A volume per atom of 20.55 Å³, within 0.40 Å³, is wanted from one of 11 crystals that contain oxygen. Calculations with SevenNet-0 in SevenNet 0.13.0 test the candidates one after another. The table gives the known mean atomic mass of each candidate.

<table>
<tr><th>candidate</th><th>mean atomic mass (u)</th></tr>
<tr><td>Si2GeSnO8 (Pm)</td><td>31.29</td></tr>
<tr><td>BaNaHfBiO6 (P4/nmm)</td><td>64.38</td></tr>
<tr><td>Li2IrReO6 (R3)</td><td>48.83</td></tr>
<tr><td>Ba2CoReO6 (Fm-3m)</td><td>61.58</td></tr>
<tr><td>Y2Ge2O7 (Fd-3m)</td><td>39.55</td></tr>
<tr><td>Nb3RuO8 (R-3)</td><td>42.32</td></tr>
<tr><td>MnZn5Cd2O8 (P3m1)</td><td>45.92</td></tr>
<tr><td>NbO2 (P4_2/mnm)</td><td>41.63</td></tr>
<tr><td>Ta3RuO8 (R-3)</td><td>64.33</td></tr>
<tr><td>K2InTlSe2O2 (Pmm2)</td><td>73.42</td></tr>
<tr><td>CaHfO2F2 (R3m)</td><td>48.09</td></tr>
</table>

For crystals that contain oxygen, earlier results show that a higher mean atomic mass mostly goes with a larger volume per atom. This guides the choice.

The first calculation, for Ba2CoReO6, gives a volume per atom of 13.75 Å³. Since the value is too low, the next candidate has a higher mean atomic mass. That is K2InTlSe2O2, with 73.42 u. Its result is 27.66 Å³. A straight line through the last two results puts the target at a mean atomic mass of about 67.37 u. The closest remaining candidate is BaNaHfBiO6, at 64.38 u. It gives 14.83 Å³. This search found nothing. The target was 20.55 Å³. Read with the search rule, the results so far put the mean atomic mass of the wanted crystal between 64.38 u and 73.42 u. No remaining candidate has a mean atomic mass in that range. The nearest result was 14.83 Å³, for BaNaHfBiO6.